A crystal with a set ionisation energy, chosen from films that contain selenium

Among 11 films that contain selenium, the aim is to find a crystal with an ionisation energy of 4.529 eV, within 0.050 eV. The calculations use PBEsol in the unnamed code and treat one candidate at a time.

For each candidate, the mean nearest-neighbour distance is already known from earlier calculations and is given below.

\begin{tabular}{lrrr}
\hline
candidate & crystal structure & film & mean nearest-neighbour distance (Å) \\
\hline
ZnBe2CdTe3Se(010) & Cm & 8.2 Å & 2.371 \\
SnPb2Se3(100) & Immm & 8.5 Å & 2.791 \\
Zn2Cd3Se2S3(11-20) & R3m & 8.1 Å & 2.394 \\
Zn4Se3S(11-20) & R3m & 3.9 Å & 2.318 \\
Hg2SeS(11-20) & P3m1 & 6.4 Å & 2.524 \\
GeSnTeSe(11-20) & R3m & 6.3 Å & 2.637 \\
ZnInAsSe(11-20) & R3m & 12.5 Å & 2.471 \\
Zn4TeSe2S(100) & I-42m & 14.2 Å & 2.356 \\
ZnHg3Te2Se2(010) & Cm & 6.6 Å & 2.566 \\
Cd2TeSe(11-20) & P3m1 & 11.1 Å & 2.645 \\
InCdAgSe3(010) & Cm & 4.3 Å & 2.540 \\
\hline
\end{tabular}

Since earlier results for films that contain selenium show that those with a larger mean nearest-neighbour distance mostly have a lower ionisation energy, the mean nearest-neighbour distance of each candidate offered a guide to where its ionisation energy would lie. The search starts with ZnInAsSe(11-20), which gives an ionisation energy of 5.208 eV. With the value too high, a candidate with a larger mean nearest-neighbour distance follows. Cd2TeSe(11-20), whose mean nearest-neighbour distance is 2.645 Å, gives 5.450 eV. The result for Cd2TeSe(11-20) moved away from the target, against the rule of thumb, so the mean nearest-neighbour distance is not all that counts. The search continues. With the value too high, a candidate with a larger mean nearest-neighbour distance follows. SnPb2Se3(100), whose mean nearest-neighbour distance is 2.791 Å, gives 4.530 eV. This crystal is the one that was looked for, and the search ends after three runs.